For LiC (Immm), the biaxial strain in the (100) plane is sought at which the volume per atom equals 11.09 Å³ to within 0.02 Å³. The runs were made in CP2K with PBEsol. For this question, results can be obtained at -2.25, -1.5, -0.75 and 0 % only.

A first run was made at 0 %, giving 11.38 Å³.

With the value so far being too high, the search is moved towards −1.5 %, because stretching a crystal usually gives it more volume. This run gives 11.10 Å³. This agrees with the target of 11.09 Å³ within the tolerance. The search is therefore completed, after two runs.